### Worked solution: matching the volume per atom of TiNbSi4 (F222) by choice of strain along [001] under uniaxial stress

The task is to find the strain along [001] under uniaxial stress that brings the volume per atom of TiNbSi4 (F222) to 14.14 Å³ within 0.01 Å³. I use PBEsol in VASP for each run. Runs are only possible at -1.5, -0.75, 0, +0.75 and +1.5 %.

A first run at +1.5 % yields 14.23 Å³. The result is too high. I know that stretching a crystal usually gives it more volume, so the next setting is +0.75 %. It gives 14.16 Å³.

Still not far enough. I move on to 0 % and obtain 14.10 Å³. The target of 14.14 Å³ lies between the results for 0 % and +0.75 %, which are neighbouring settings, but neither result is within the tolerance. The closest is +0.75 %, with 14.16 Å³. A straight line between the two results reaches the target at about +0.50 %.